### Mean nearest-neighbour distance of GaAlP2 (R3m) versus share of Ga replaced by In: search for a target value

Target: a mean nearest-neighbour distance of 2.4352 Å for GaAlP2 (R3m), within 0.0010 Å. The share of Ga replaced by In is varied, and each run is calculated with GFN1-xTB in tblite. The available settings are limited to 0, 33.3, 66.7 and 100 %.

The run at 33.3 % comes first and gives 2.4122 Å. The result falls short of the target, but one run cannot show the direction. A second run, at 0 %, yields 2.4075 Å. The direction was wrong. A run on the other side, at 100 %, gives 2.4345 Å. With the target of 2.4352 Å met within tolerance, no further run is needed. The search took three runs.